The aim is to find the strain along [010] under uniaxial stress at which the density of BaTiO3 (Amm2) reaches 5.904 g/cm³, within 0.010 g/cm³, using AM05 calculations in ABINIT. The available settings are 0, +1, +2 and +3 %, and runs at settings in between are not possible.

A first run at 0 % comes out at 5.982 g/cm³. Our value at this stage is too high, and stretching a crystal usually lowers its density. The next setting is therefore +2 %, with a result of 5.886 g/cm³. Next, +1 % is chosen because it lies between 0 % and +2 %, whose results enclose the target. It gives 5.936 g/cm³. The search ends without a setting that meets the tolerance. Results for the neighbouring settings +1 % and +2 % bracket 5.904 g/cm³, yet both miss it. Closest is +2 %, with 5.886 g/cm³, and linear interpolation places the target near +1.6 %.